Among 13 crystals that contain gallium, a crystal with a minimum direct gap of 2.87 eV, within 0.09 eV, was sought. Candidates were calculated one after another with r2SCAN in the unnamed plane-wave code. Values of the volume per atom for all candidates came from earlier calculations and are shown below.

```
candidate	structure	volume per atom (Å³)
CaAlGaSe4	I-4	26.9
AlGaIn2As4	Cm	25.5
NbGaBr6	R-3	31.7
Ga4AsP3	P3m1	20.9
YAl2GaN4	I4/mmm	10.6
Al2GaInO6	P-6m2	10.8
GaAlN2	P4/mmm	8.8
YGa2N3	Immm	11.3
GaAlSb2	I-42d	29.2
GaIn3As2P2	P-4m2	25.6
AlGaInN3	Cm	12.3
Ga2S3	R-3	18.7
AlGa3As2P2	Cm	21.5
```

For crystals that contain gallium, a larger volume per atom had mostly coincided with a smaller minimum direct gap in earlier results, so candidates were selected with this in mind.

The calculation for Ga4AsP3, the first candidate, gave 1.39 eV. To bring the value up, the search moved to a smaller volume per atom: GaAlN2, with 8.8 Å³, gave 2.92 eV. This was the crystal that had been sought, and the search ended there.